This section determines which pressure brings the mean nearest-neighbour distance of Sr2TiSnO6 (P4/mmm) to 2.132 Å within 0.002 Å, using MACE-MPA-0 in MACE. Calculations are available only at 0, 2.5, 5 and 7.5 GPa.

The first run, at 0 GPa, gives 2.152 Å. It is known that pressure usually brings the atoms closer together. Given a result that is too high, the search continued with 5 GPa, which gave 2.131 Å. The result is close enough to 2.132 Å to lie within the tolerance, so the search stops here. By interpolation between the runs, the setting for exactly 2.132 Å is about 4.76 GPa.